Goal: find, among 13 crystals that contain chromium, a crystal with an effective hole mass of 3.33 mₑ, within 0.10 mₑ. We run PBEsol in Quantum ESPRESSO on one candidate at a time.

Earlier calculations give us the minimum direct gap for each candidate, listed here:

| candidate | minimum direct gap (eV) |
|---|---|
| CrIn2O6 (P-31m) | 0.65 |
| CrCuSO (Pm) | 0.48 |
| CaCrO4 (I4_1/amd) | 2.27 |
| CaCr2O4 (I4_1/amd) | 1.45 |
| Na2CrO4 (Cmcm) | 2.83 |
| Mg2CrWO8 (Amm2) | 2.63 |
| CrBeN2 (P6_3/mmc) | 1.56 |
| MgCrO4 (Cmcm) | 2.45 |
| Li2CrO4 (Cmcm) | 2.47 |
| CrMoO6 (Amm2) | 2.06 |
| Li12CrMoN8 (P-4m2) | 1.93 |
| CrAg2O4 (Cmcm) | 1.04 |
| ZnCr2O4 (I4_1/amd) | 1.18 |

In crystals that contain chromium, the trend from earlier results is that the effective hole mass is mostly larger where the minimum direct gap is larger. We'll let that guide the choice.

1. Our first calculation is for ZnCr2O4, and it gives 2.33 mₑ.
2. Since the result is below the target, we pick Li12CrMoN8 with its larger minimum direct gap of 1.93 eV. That gives 1.31 mₑ.
3. So Li12CrMoN8 took us further from the target, even though minimum direct gap said otherwise. Minimum direct gap is only a rough guide, and the search continues. Since the result is below the target, we pick Na2CrO4 with its larger minimum direct gap of 2.83 eV. That gives 3.37 mₑ.

So this is the crystal we were looking for.